The candidates are 13 crystals that contain germanium, and the target is an effective hole mass of 0.92 mₑ, within 0.20 mₑ. Calculations with rev-vdW-DF2 in VASP treat them one at a time. The table below lists the band gap of every candidate, taken from earlier calculations.

```
candidate,structure,band gap (eV)
Ge3PbSe4,Pm,0.63
ScGeSb3Te7,P3m1,0.40
GeSnPb2S4,Pm,0.75
MgHfGe2O5,P3m1,0.81
GeO,Pmn2_1,1.22
Ge3Cl8,P2_1/c,1.54
Ge4SeS3,Imm2,0.41
Ga2Ge2O5,P-3m1,0.71
GeS2,P4_2/nmc,0.95
YGe2SbTe5,P3m1,0.50
Ge2Sn2AsS2Cl,Pm,0.33
MgTi2GeO6,R3,1.64
MgGe2Sn3O6,P4mm,1.37
```

The choice is guided by earlier results for crystals that contain germanium: in these, a larger band gap mostly comes with a larger effective hole mass.

Ge2Sn2AsS2Cl comes first and gives 0.53 mₑ. A value that is too low calls for a larger band gap, so Ge4SeS3, whose band gap is 0.41 eV, is calculated next, giving 0.13 mₑ. The result for Ge4SeS3 moved away from the target, against the rule of thumb, so the band gap is not all that matters. The search continues. Since the result falls short of the target, the next choice is Ge3PbSe4, whose band gap of 0.63 eV is larger. It yields 0.42 mₑ. A straight line through the last two results puts the target at a band gap of about 1.01 eV. Of the remaining candidates, GeS2 comes nearest with 0.95 eV and gives 1.02 mₑ. This crystal meets the target of 0.92 mₑ, so the search ends after four runs.